We want the share of N replaced by As at which BN (zinc blende) has a Young's modulus of 787 GPa, within 30 GPa. To find it, runs are made with PET-OMAD-S in UPET 0.3.1. The choice of settings is limited to 0, 25, 50, 75 and 100 %, and no further values can be calculated.

A first calculation at 50 % yields 332 GPa.

That is too low, and one run does not show which way to go, so a second run is made at 0 %. It gives 773 GPa. Since this is close enough to 787 GPa, the search ends at this point.